### The Debye temperature of crystals that contain scandium and the search for a match

Among 9 crystals that contain scandium, we seek one whose Debye temperature is 230.59 K, within 10.00 K. Calculations with PET-OMAD-S in UPET check the candidates one at a time.

Earlier calculations give the volume per atom of each candidate. The table lists them.

```
candidate            volume per atom (Å³)
NaSc2AgTe4 (P4/mmm)                 25.62
Sc3RhRu2 (P-3m1)                    15.91
ScGaInN3 (P2_1/m)                   11.06
Sc2AlC2 (I4/mmm)                    13.52
Sc2AlBN4 (P4/mmm)                    9.56
ScNbCS (R3m)                        13.87
Sc2GaInN4 (R-3m)                    11.06
Y2ScAl8InN12 (Cm)                   12.03
ScInN2 (P4/mmm)                     11.91
```

Earlier results for crystals that contain scandium show a pattern. Those with a larger volume per atom mostly have a lower Debye temperature. This guides the choice of the next candidate.

For Sc3RhRu2, the first candidate, the Debye temperature is 369.94 K. The result is above the target. We turn to a crystal with a larger volume per atom: NaSc2AgTe4, at 25.62 Å³. Its result is 233.10 K. This crystal is the one that was sought, and the search stops.